This brief looks among 12 films with (10-10) faces for one with a surface energy of 1.3 J/m², with a tolerance of 0.1 J/m². Runs use PET-OMat-S in UPET 0.3.1, one candidate at a time.

Earlier calculations give the mean nearest-neighbour distance of each candidate:

| candidate | crystal structure | film | mean nearest-neighbour distance (Å) |
|---|---|---|---|
| CoCu(10-10) | NiAs type | 4.3 Å | 2.376 |
| TaW6(10-10) | R-3 | 3.4 Å | 2.555 |
| TaCo2(10-10) | P6_3/mmc | 4.1 Å | 2.421 |
| CrFe2(10-10) | P-3m1 | 6.9 Å | 2.380 |
| Ru(10-10) | hcp | 9.3 Å | 2.632 |
| LiC6(10-10) | P6/mmm | 11.2 Å | 1.521 |
| Zr6GeBi2(10-10) | P-62m | 13.2 Å | 2.855 |
| AuPdSn2(10-10) | P-3m1 | 10.8 Å | 2.750 |
| Pd6Si2Ge(10-10) | P-62m | 17.0 Å | 2.453 |
| MgTe(10-10) | NiAs type | 7.3 Å | 2.935 |
| ReMo(10-10) | R-3m | 6.4 Å | 2.645 |
| RhPb(10-10) | P6/mmm | 6.5 Å | 2.738 |

Among films with (10-10) faces, a larger mean nearest-neighbour distance has mostly gone with a lower surface energy in earlier results. This guides which candidate I try next. Starting with CrFe2(10-10), I obtain 2.9 J/m². That is too high, so I turn to a crystal with a larger mean nearest-neighbour distance: Zr6GeBi2(10-10), at 2.855 Å. It gives 1.1 J/m². A linear estimate places the target at about 2.802 Å in mean nearest-neighbour distance. Among the remaining crystals, AuPdSn2(10-10) (2.750 Å) is nearest. Its result is 0.5 J/m². The run for AuPdSn2(10-10) goes against the tendency. Other factors besides the mean nearest-neighbour distance matter. Since the value falls short, I move to a smaller mean nearest-neighbour distance and choose Pd6Si2Ge(10-10) (2.453 Å). The result is 1.3 J/m². This crystal fits the requirement. Search complete.